## Finding the biaxial strain in the (10-10) plane that gives ZnTe (wurtzite) its desired strain normal to the plane

At which biaxial strain in the (10-10) plane does the strain normal to the plane of ZnTe (wurtzite) reach 0.80 %, within 0.20 %? Calculations with r2SCAN in the unnamed code are used to answer this question. Within this study, a crystal can be computed at -2.4, -1.2, +1.2 and +2.4 % only.

Starting at +2.4 % gives a value of -1.63 %. It is well established that a crystal that is stretched in a plane usually gets thinner across it. As the current result was too low, the setting -1.2 % was the sensible next choice, and it returned 0.90 %. This meets the target within the tolerance, and two runs were needed in all.